### Screening crystals that contain zinc for their transverse speed of sound

Which of 11 crystals that contain zinc has a transverse speed of sound of 2.01 km/s, within 0.05 km/s? To find out, the transverse speed of sound is calculated with PET-OMat-S in UPET 0.3.1 for one candidate at a time.

Earlier calculations provide the mean nearest-neighbour distance of every candidate. These values are collected in the following table.

| candidate | mean nearest-neighbour distance (Å) |
|---|---|
| Zn3Cd3TeS5 (P3m1) | 2.45 |
| Zn2BeSe2S (P3m1) | 2.33 |
| MgZn3Cd3Se7 (R3m) | 2.55 |
| Zn2CdNiO4 (Amm2) | 2.01 |
| ZnCuS4 (P2_1/c) | 2.20 |
| Mg3Zn3Ga4N8 (C2) | 2.00 |
| ZnCdHgSe3 (C222_1) | 2.60 |
| Mg3Zn3Cd2Te8 (Cmm2) | 2.75 |
| Hf2ZnC (P6_3/mmc) | 2.45 |
| ZnGeN2 (P3m1) | 1.89 |
| MgZn2SeS2 (P3m1) | 2.39 |

Among crystals that contain zinc, a larger mean nearest-neighbour distance mostly goes with a lower transverse speed of sound, as earlier results show. This tells us which candidates to try first.

Starting with Hf2ZnC, we obtain a transverse speed of sound of 2.54 km/s. Since the value is too high, we choose Mg3Zn3Cd2Te8, which has a larger mean nearest-neighbour distance of 2.75 Å. The calculation yields 1.79 km/s. If the value changed linearly with the mean nearest-neighbour distance, the target would lie at about 2.66 Å. Of the candidates still open, ZnCdHgSe3 (2.60 Å) is the closest, and it gives 1.73 km/s. With ZnCdHgSe3 the value moves away from the target, which shows that the mean nearest-neighbour distance is not the only factor. We carry on with the search. We are below the target, so a crystal with a smaller mean nearest-neighbour distance comes next. For MgZn3Cd3Se7, with 2.55 Å, the value is 1.98 km/s. Since the result falls within the tolerance, the search ends with this crystal.